I wanted to find the pressure at which La2YScO6 (Amm2) has a volume per atom of 14.7 Å³ (tolerance 0.1 Å³), so I ran Quantum ESPRESSO with PBEsol at several settings. Runs are possible only at 0, 5, 10 and 15 GPa.

I began with 10 GPa, which gave 13.8 Å³.

The last result was too low, and since pressure lowers the volume per atom, 0 GPa was the sensible next setting. That run gave 14.7 Å³. This is close enough to 14.7 Å³, and the search ended with that run.